Search over biaxial strain in the (100) plane for a target minimum direct gap in TiWO5 (Pmn2_1)

At what biaxial strain in the (100) plane does the minimum direct gap of TiWO5 (Pmn2_1) come to 1.47 eV, within 0.03 eV? To answer this, we carried out PBE calculations with GPAW 26.7.0. Only the settings -1.5, -0.75, 0, +0.75 and +1.5 % are accessible in these calculations.

The search begins at 0 %, with a result of 1.60 eV.

This is too high, and a single run does not show in which direction to move, so a second run was made at +1.5 %. It gives 1.86 eV.

A straight line through the last two runs reaches the target at about -0.75 %. The nearest available setting is -0.75 %, which gives 1.46 eV.

That result lies within the tolerance, so the search stops after three runs.

The following table gives the complete list of runs, kept in the order in which they were done.

<table>
<tr><th>strain (%)</th><th>minimum direct gap (eV)</th></tr>
<tr><td>0</td><td>1.60</td></tr>
<tr><td>1.5</td><td>1.86</td></tr>
<tr><td>-0.75</td><td>1.46</td></tr>
</table>